Search among 12 crystals that contain tin for a density of 5.363 g/cm³, tolerance 0.080 g/cm³. Method: r2SCAN+D3(BJ) in GPAW 26.7.0, one candidate per run. The search starts from the known mean atomic mass of each crystal, listed here.

```
candidate	structure	mean atomic mass (u)
ZrSn2S6	P-3m1	57.9
ZrSnS4	P-3m1	56.4
SnSeS	R3m	76.6
ZrSnTe4	P-3m1	120.1
SnPbBr6	P312	100.7
MgSnO2	P4mm	43.8
Sn2SeS3	P3m1	68.8
GeSnSe4	P-3m1	84.5
GeSn3Se4S4	P-3m1	72.7
ReSnSe2S2	P3m1	87.8
VSnSe2S2	P3m1	65.3
TaSn3Se8	P2/m	97.4
```

Earlier results for crystals that contain tin show that a higher mean atomic mass mostly goes with a higher density. This guides the choice.

1. We start with MgSnO2. Result: 4.211 g/cm³.
2. Too low. We choose GeSn3Se4S4, with a higher mean atomic mass of 72.7 u. It gives 5.114 g/cm³.
3. By a straight line through the last two results, the target lies near 80.7 u in mean atomic mass. GeSnSe4 is closest at 84.5 u. It gives 5.738 g/cm³.
4. The last two results, on a straight line, point to a mean atomic mass of about 77.4 u. SnSeS (76.6 u) is nearest and gives 5.344 g/cm³.

This crystal fits the target 5.363 g/cm³. The search ends here, after four runs.